**The band gap across films that contain aluminium: looking for a given value**

Which of 15 films that contain aluminium has a band gap of 3.65 eV, within 0.10 eV? To find out, I calculated the band gap for one candidate at a time. I used r2SCAN in the unnamed plane-wave code. The table below lists the mean nearest-neighbour distance of each candidate. These values come from earlier calculations.

<table>
<tr><th>candidate</th><th>crystal structure</th><th>film</th><th>mean nearest-neighbour distance (Å)</th></tr>
<tr><td>AlGa3PN3(010)</td><td>Cm</td><td>5.0 Å</td><td>1.926</td></tr>
<tr><td>Al4GaCo5(110)</td><td>P4/mmm</td><td>8.0 Å</td><td>2.409</td></tr>
<tr><td>SrAlGaSe4(101)</td><td>P4/nbm</td><td>9.6 Å</td><td>2.451</td></tr>
<tr><td>Al2CoRu(110)</td><td>Heusler</td><td>6.2 Å</td><td>2.493</td></tr>
<tr><td>Nb2Al3Ni(10-10)</td><td>P6_3/mmc</td><td>4.4 Å</td><td>2.510</td></tr>
<tr><td>AlIn4Sb3As2(11-20)</td><td>R3m</td><td>4.5 Å</td><td>2.630</td></tr>
<tr><td>Al5CoRu4(110)</td><td>P4/mmm</td><td>8.3 Å</td><td>2.528</td></tr>
<tr><td>Al3CoRu2(100)</td><td>Cmmm</td><td>6.2 Å</td><td>2.512</td></tr>
<tr><td>Al2O3(11-20)</td><td>R3m</td><td>4.5 Å</td><td>1.762</td></tr>
<tr><td>Al2Ga2AsP3(010)</td><td>Cm</td><td>5.9 Å</td><td>2.349</td></tr>
<tr><td>Cs3AlF6(110)</td><td>Fm-3m</td><td>13.0 Å</td><td>2.151</td></tr>
<tr><td>AlInCu2O4(11-20)</td><td>P-3m1</td><td>7.8 Å</td><td>1.872</td></tr>
<tr><td>AlSiP3(001)</td><td>Pnma</td><td>6.1 Å</td><td>2.267</td></tr>
<tr><td>AlIn6(100)</td><td>–</td><td>12 Å, In at the surface</td><td>3.101</td></tr>
<tr><td>Al3CuRu2(110)</td><td>P4/mmm</td><td>8.6 Å</td><td>2.521</td></tr>
</table>

We use a trend to guide the search. For films that contain aluminium, earlier results link a larger mean nearest-neighbour distance to a smaller band gap in most cases.

The search begins with AlIn6(100). Its band gap is 0.00 eV. The value lies below the target. A crystal with a smaller mean nearest-neighbour distance is therefore next. This is Al2Ga2AsP3(010), at 2.349 Å. The result is 0.73 eV. This is too low. The next choice is Al2O3(11-20), which has a smaller mean nearest-neighbour distance of 1.762 Å. Its result is 3.62 eV. The result lies within the tolerance. This crystal is the answer, found after three runs.